Selection by electron affinity within films with (111) faces

A search was undertaken among 11 films with (111) faces for an electron affinity of 4.44 eV, within 0.20 eV. Candidates are treated individually, with PBE in Quantum ESPRESSO. For each candidate, the mean nearest-neighbour distance has been determined in earlier calculations. These values are as follows.

| candidate | crystal structure | film | mean nearest-neighbour distance (Å) |
|---|---|---|---|
| CsRbS(111) | – | 9 Å, Cs at the surface | 3.4167 |
| SrF2(111) | fluorite | 10.1 Å | 2.5118 |
| Si4F(111) | – | 13 Å, H-capped, F at the surface | 2.0676 |
| Cd3Br2F4(111) | – | 10 Å, Br at the surface | 2.4618 |
| Cu2O(111) | Pn-3m | 9.9 Å | 1.8582 |
| K2PtBr6(111) | Fm-3m | 6.1 Å | 2.7088 |
| Rb2S(111) | antifluorite | 9.0 Å | 3.3921 |
| Si4Br(111) | – | 13 Å, H-capped, Br at the surface | 2.3165 |
| PbF2(111) | fluorite | 3.5 Å | 2.5816 |
| BaF2(111) | fluorite | 14.4 Å | 2.6848 |
| Si4Cl(111) | – | 13 Å, H-capped, Cl at the surface | 2.2491 |

Within films with (111) faces, earlier results suggest that the electron affinity is mostly smaller where the mean nearest-neighbour distance is larger. The candidates are chosen with this in mind.

The first candidate is BaF2(111), whose electron affinity comes out as 1.15 eV.

Since the value falls short of the target, the next candidate was chosen with a smaller mean nearest-neighbour distance. This is Cu2O(111), at 1.8582 Å, and the result was 4.30 eV.

As this agrees with the target of 4.44 eV, the crystal in question is the one sought, found after two runs.